Matching a required density within crystals of space group P3m1 that contain carbon

Goal: among 10 crystals of space group P3m1 that contain carbon, find one with a density of 7.431 g/cm³ within 0.200 g/cm³. The density is computed with PET-MAD-S 1.6 in UPET for one candidate after another.

I start from the mean atomic mass, which is available for all candidates:

```
candidate   mean atomic mass (u)
Hf2TaSi3C6                  57.9
Nb2VCN2                     46.1
TaW2Mo2C5                   80.1
GeSn2C                      80.5
Si3Sn4C9                    41.7
TaSiSnC                     84.9
Si5Ge6C                     49.0
Cr4Mo4CN7                   43.9
HfSi3Ge2C2                  54.0
NbSi3C4                     28.2
```

For crystals of space group P3m1 that contain carbon, earlier results link a higher mean atomic mass to a higher density in most cases. That guided which candidate I took.

1. Starting with NbSi3C4, I obtain a density of 4.139 g/cm³.
2. Below the target, so next comes HfSi3Ge2C2, whose mean atomic mass is higher at 54.0 u. It gives 6.022 g/cm³.
3. From the last two runs, a straight line reaches the target at a mean atomic mass of about 73.3 u. I took TaW2Mo2C5 (80.1 u), the nearest one left, and got 12.437 g/cm³.
4. The straight line through the last two results meets the target near a mean atomic mass of 59.7 u, so I ran Hf2TaSi3C6, whose mean atomic mass of 57.9 u is the closest left. It gives 7.513 g/cm³.

This is the crystal I was looking for, so the search ends here.